# Effect of biaxial strain in the (100) plane on the mean nearest-neighbour distance of Ga2AsP (Cm)

Target: a mean nearest-neighbour distance of 2.395 Å for Ga2AsP (Cm), within 0.002 Å. Setting varied: biaxial strain in the (100) plane. Method: MACE-MPA-0 in MACE 0.3.16. Values are available at -3, -2, -1 and 0 %. Other settings have no entries.

Run 1 is at 0 %. The result is 2.406 Å.

The value so far is too high. Since stretching a crystal usually moves its atoms apart, the next run uses -1 %. It gives 2.396 Å. Result: -1 %, with 2.396 Å. This meets the target. The search used two runs.